### Which of the crystals that contain yttrium has the degree of spin polarisation near the Fermi level I am after

Question for this entry: which of the 10 crystals that contain yttrium reaches a degree of spin polarisation near the Fermi level of 100.20 % (within 3.00 %)? Each candidate gets its own r2SCAN calculation in VASP 6.6.1. Geometries: relaxed earlier with PBEsol, then kept fixed for these calculations.

Candidates with their mean atomic mass, known in advance:

| candidate | mean atomic mass (u) |
|---|---|
| YVO3 (cubic perovskite) | 37.6 |
| BaY2MnO5 (Immm) | 50.0 |
| GdYP2 (R-3m) | 77.0 |
| Y2CoAg (P4/mmm) | 86.2 |
| YTiAl2O6 (P4/mmm) | 28.7 |
| YMnAl (P4/nmm) | 56.9 |
| YTiO3 (P6_3/mmc) | 37.0 |
| KYIrO4 (I4mm) | 54.9 |
| LaYFe2O6 (I-42m) | 43.5 |
| YCoAgB2 (I-4m2) | 55.5 |

From what I have seen before for crystals that contain yttrium, the degree of spin polarisation near the Fermi level tends to fall as the mean atomic mass rises. I pick candidates on that basis.

The first candidate is Y2CoAg, and its degree of spin polarisation near the Fermi level comes out as 20.75 %. Below target. Next candidate: LaYFe2O6, mean atomic mass 43.5 u, which is lower. It gives 36.78 %. To bring the value up I chose YTiAl2O6, whose mean atomic mass of 28.7 u is lower. Its result is 100.00 %. Close enough to 100.20 %. This is the one.